Among 11 crystals of four elements, which one reaches a minimum direct gap of 4.318 eV, to within 0.100 eV? Candidates are calculated one by one with r2SCAN0 in VASP 6.6.1. Structural relaxation was done beforehand with LDA.

Here is the mean atomic mass of each candidate, known beforehand.

```
candidate  structure  mean atomic mass (u)
Li2TaVO6        C2/m                  34.2
LiLa4CuO8       Cmmm                  53.9
HfTiPb2O6       P4mm                  73.7
La2ScAlO6     P4/mmm                  44.6
Ba2ZrTiO6      Fm-3m                  51.0
LiLa4AuO8       Cmmm                  63.4
ZrTiPb2O6       I4mm                  64.9
Mg2ZrGeO6         R3                  30.8
Sr2ZrTiO6      Fm-3m                  41.0
LiLa4AgO8       Cmmm                  57.0
Li2TaSbO6       C2/m                  41.3
```

For crystals of four elements, earlier results suggest that a higher mean atomic mass mostly goes with a smaller minimum direct gap, and the choice of candidates follows this. Starting with Ba2ZrTiO6, the minimum direct gap is 5.064 eV. That is too high, so the next candidate should have a higher mean atomic mass: LiLa4AgO8, with 57.0 u. It gives 3.739 eV. A linear estimate from the last two results gives a mean atomic mass of about 54.4 u. The closest remaining candidate is LiLa4CuO8 (53.9 u). Its result is 3.786 eV. Summary after three runs: the search found no crystal. With 4.318 eV as the target, the search rule and the results in hand place the wanted mean atomic mass between 51.0 u and 53.9 u, and no remaining candidate has a value there. The closest result was 3.786 eV, for LiLa4CuO8.